Goal of this workflow: among 16 single layers, find one whose electron affinity is within 0.09 eV of 6.18 eV. The candidates are calculated one at a time in Quantum ESPRESSO 7.5 at the PBE level. The structures used here were relaxed beforehand with PBEsol.

For reference, the candidates and their band gaps from earlier calculations are:

| candidate | band gap (eV) |
|---|---|
| HfSeS | 0.74 |
| Sb2S3 | 1.37 |
| SnS | 1.37 |
| Zr3SeS5 | 0.96 |
| HgPSe2S | 1.46 |
| PbI2 | 2.54 |
| GeI2 | 2.09 |
| ZrSnS4 | 0.29 |
| PtSnSe4 | 0.84 |
| HgSbSe2S | 0.80 |
| MoSe2 | 1.59 |
| BiSb3Se6 | 0.59 |
| KI | 4.13 |
| P2Se3 | 1.76 |
| SnI2 | 2.02 |
| BiSb3Te6 | 0.78 |

In earlier results for single layers, the electron affinity was mostly smaller where the band gap was larger. We use that to pick the next candidate.

1. We start with SnI2, which gives 3.74 eV.
2. The result is below the target. Next is BiSb3Se6, whose band gap is smaller at 0.59 eV, and it comes out at 4.87 eV.
3. That is too low, so we move to a crystal with a smaller band gap: ZrSnS4, at 0.29 eV. It gives 6.22 eV.

The result lies within the tolerance, which makes this crystal the answer.